# A search of crystals of the CdI2 type for a given maximum zone-centre phonon frequency without LO shift

The task is to find a crystal with a maximum zone-centre phonon frequency without LO shift of 190.1 cm⁻¹, within 6.0 cm⁻¹, among 10 crystals of the CdI2 type. The maximum zone-centre phonon frequency without LO shift of each candidate is computed separately with PBE+D3(BJ) in GPAW. Values of bulk modulus for the candidates, known from earlier calculations, are given in the table.

| candidate | bulk modulus (GPa) |
|---|---|
| ZrTe2 | 34 |
| SnSe2 | 35 |
| HfS2 | 40 |
| ZrS2 | 41 |
| TiS2 | 48 |
| TaSe2 | 50 |
| HfSe2 | 37 |
| TaS2 | 53 |
| HfTe2 | 33 |
| NbS2 | 53 |

For crystals of the CdI2 type, earlier results indicate that the maximum zone-centre phonon frequency without LO shift is mostly higher where the bulk modulus is higher. The choice of candidates follows this trend.

Start with ZrTe2. The result is 223.1 cm⁻¹.

The result exceeds the target. We therefore choose HfTe2, whose bulk modulus is lower (33 GPa), and obtain 186.4 cm⁻¹.

Since this agrees with the target 190.1 cm⁻¹, the crystal sought has been found.